We ask at which biaxial strain in the (010) plane the strain normal to the plane of Si2Ge7Sn3 (Cm) reaches −1.0 %, within 0.1 %, and answer with PET-OMat-S calculations in UPET. The answer has to come from a fixed set of settings, because runs are possible only at -2, -1, +1 and +2 %.

We begin at +1 %, which gives −0.6 %. The value so far is too high. Since a crystal that is stretched in a plane usually gets thinner across it, we move to +2 %, which gives −1.2 %. Settings +1 % and +2 % are neighbours, and their results bracket −1.0 %. Neither result is close enough. We report +2 % as the closest, at −1.2 %, and a linear interpolation puts the target near +1.7 %.